Which of 8 crystals that contain molybdenum has an effective electron mass of 0.68 mₑ, within 0.01 mₑ? We calculate the effective electron mass for one candidate at a time, with PBE+rVV10L in VASP. For each candidate, earlier calculations provide the band gap. We list these values below.

| candidate | structure | band gap (eV) |
|---|---|---|
| WMoS4 | P-6m2 | 0.99 |
| WMoTe2Se2 | P3m1 | 0.73 |
| WMoTe2Se2 | P-6m2 | 0.46 |
| Mo2TeSeS2 | P3m1 | 0.44 |
| WMoTe2S2 | P3m1 | 0.52 |
| MoSeS | P-6m2 | 0.72 |
| WMoTe4 | P-6m2 | 0.74 |
| WMoSe4 | P-6m2 | 0.93 |

Earlier data on crystals that contain molybdenum show a trend. Those with a larger band gap mostly have a smaller effective electron mass. We let this trend guide the search.

1. Candidate one is WMoTe2Se2 (P3m1). The calculation gives 0.51 mₑ.
2. The result lies below the target. The next candidate needs a smaller band gap. We take WMoTe2Se2 (P-6m2) (0.46 eV) and get 0.68 mₑ.

WMoTe2Se2 (P-6m2) meets the target with 0.68 mₑ. The search takes two runs.